## Pressure as a handle on the mean nearest-neighbour distance of VFeSb (half-Heusler)

Using r2SCAN in VASP 6.6.1, we vary the pressure for VFeSb (half-Heusler) until its mean nearest-neighbour distance comes to 2.458 Å, within 0.002 Å. We can run the calculations at 0, 2, 4, 6 and 8 GPa, and at no other settings.

The first run, at 0 GPa, gives 2.491 Å. The current result is too high. We know that pressure usually brings the atoms closer together, so we move to 4 GPa, and the value there is 2.473 Å.

From the last two runs, a linear estimate places the target at about 7.3 GPa. At 8 GPa, the nearest available setting, we obtain 2.457 Å. That is close enough to the target of 2.458 Å, and the search stops.